It is to be determined at which pressure an elastic constant C12 of 58.5 GPa ± 0.9 GPa is obtained for ZnSe (zinc blende). PBEsol calculations are run in Quantum ESPRESSO for this. Only the settings 0, 1, 2 and 4 GPa can be used for the runs.

The search is started at 2 GPa, where 63.2 GPa results. The value is too high. Since the direction is not yet known, 1 GPa is tried next, and 58.8 GPa is obtained. With this, the target of 58.5 GPa is met within the tolerance, and the search is ended.